The share of In replaced by Al is sought at which In4AsP3 (Amm2) has a lattice parameter a of 4.18 Å within 0.02 Å. Each run is a MACE-MPA-0 calculation in MACE 0.3.16. Runs can be performed at 0, 25, 50, 75 and 100 % and at no other setting.

The search begins at 0 %, giving 4.26 Å. The first run used an extreme setting and gave a value that is too high, which leaves settings on one side only. The next is 25 %, giving 4.18 Å. The target 4.18 Å is met within the tolerance, which ends the search after two runs.